Goal: among 9 crystals of space group Pm that contain sulfur, find one with a minimum direct gap of 0.517 eV (tolerance 0.030 eV). Each candidate is calculated separately in PySCF at the LDA level. Before these calculations, all structures had been relaxed using r2SCAN+D3(BJ).

For each candidate the table gives the mean atomic mass, which is known beforehand.

| candidate | mean atomic mass (u) |
|---|---|
| As3PS6 | 45 |
| ZrPtSe2S2 | 85 |
| ZrTiS6 | 41 |
| ZrHfSn2S8 | 64 |
| W4Se3S5 | 94 |
| W2SeS3 | 90 |
| Mo2TeSe2S | 85 |
| W2Mo2Se7S | 95 |
| ZrSeS2 | 59 |

Among crystals of space group Pm that contain sulfur, a higher mean atomic mass mostly goes with a larger minimum direct gap, according to earlier results. The choice follows this. For Mo2TeSe2S, taken first, the minimum direct gap is 0.956 eV. The result is above target. Next comes ZrSeS2, whose mean atomic mass is lower at 59 u, and it gives 0.752 eV. Since the value is too high, a crystal with a lower mean atomic mass is chosen next. This is As3PS6, with 45 u, and it gives 0.542 eV. It meets the target of 0.517 eV. This is the crystal sought.